**Which biaxial strain in the (100) plane brings the volume per atom of Nb3AsP2 (C2) to a set value**

The question is which biaxial strain in the (100) plane gives Nb3AsP2 (C2) a volume per atom of 16.183 Å³, to within 0.030 Å³, and it is answered by PET-OMAD-S calculations in UPET 0.3.1. Here the available settings are 0, +0.8, +1.6 and +2.4 %, and results exist for no others.

Starting at +0.8 %, the result is 16.282 Å³.
The result up to now is too high. It is known that stretching a crystal usually gives it more volume, so the setting should be changed in that sense, and we therefore try 0 %, obtaining 16.116 Å³.
The target of 16.183 Å³ lies between the results for 0 % and +0.8 %, which are neighbouring settings, yet neither result is within the tolerance. The closer of the two is 0 %, with 16.116 Å³, and a straight line between the two results reaches the target at about +0.32 %.